Density of IrO2 (rutile) as a function of share of Ir replaced by W

The question here is at which share of Ir replaced by W the density of IrO2 (rutile) reaches 11.428 g/cm³, within 0.050 g/cm³. We answer it with calculations using PBEsol in Quantum ESPRESSO. Results can be looked up for the settings 0, 25, 50, 75 and 100 %, but not for any intermediate setting.

We start at 50 %, which gives 11.064 g/cm³. Too low. Since one point says nothing about the direction, we make a second run at 75 %, which gives 10.907 g/cm³. This step took us away from the target, so we go to the other side, to 25 %. The result is 11.396 g/cm³. This meets the target within the tolerance. In total the search took three runs.